The question is simple to state: what share of Na replaced by Li gives NaH (rock salt) a volume per atom of 8.116 Å³, to within 0.300 Å³? Calculations with PBE in VASP provide the answer. I can only run the calculation at the following settings: 0, 25, 50, 75 and 100 %.

I begin at 50 %, which gives 11.342 Å³. The value so far is too high, but I do not yet know which way to go. A second run at 0 % gives 14.079 Å³. The value moved away from the target. Going the other way, to 75 %, I get 9.783 Å³. The direction was right and the step too small. At 100 %, further on, the value is 7.991 Å³. The result is close enough to the target, so I end the search after four runs. Interpolating between the runs, I would reach exactly 8.116 Å³ at about 98.3 %.